Finding the strain along [1-100] under uniaxial stress that gives LiScS2 (R-3m) the wanted minimum direct gap

So here's the problem: for LiScS2 (R-3m), what strain along [1-100] under uniaxial stress gives a minimum direct gap of 2.238 eV, to within 0.006 eV? We'll work it out with PBEsol calculations in SIESTA 5.4.2. We can only run the calculation at a fixed set of settings, namely 0, +0.75, +1.5 and +2.25 %.

Our first setting is 0 %, and it gives 2.367 eV. So the opening run was at the edge of the range, and it gave too high a value. There is no room to go further out, which means every remaining candidate is on one side. We take +1.5 % next and get 2.281 eV. A straight line through the last two results hits the target at roughly +2.25 %. The nearest setting to that is +2.25 %, which gives 2.238 eV. That meets the target of 2.238 eV within the tolerance. The search took three runs in total.